The volume per atom of Hf4CuAu (C2/m) is to reach 18.66 Å³ within 0.03 Å³. The biaxial strain in the (001) plane needed is found by calculations with PBEsol in CP2K. Calculations can be run at -3, -2, -1 and 0 % and at no other settings.

At 0 %: 19.08 Å³. -2 % comes next, because the value is too high and stretching a crystal usually gives it more volume. It yields 18.67 Å³. The search is complete after two runs, as this result lies within tolerance.